This section locates, by MACE-MPA-0 calculations in MACE 0.3.16, the biaxial strain in the (001) plane for which the mean nearest-neighbour distance of ZnCr2O4 (spinel) equals 2.015 Å within 0.002 Å. Calculations are available only at -2.4, -1.2, 0, +1.2 and +2.4 %.

A first run at -2.4 % returns 1.990 Å. The value so far is too low. Since stretching a crystal usually moves its atoms apart, the next run used 0 %, which gave 2.007 Å. The linear estimate from the last two runs places the target near +1.1 %. We run at +1.2 %, the closest available setting, and obtain 2.014 Å. The target of 2.015 Å is thus met within the tolerance, and the search stops here.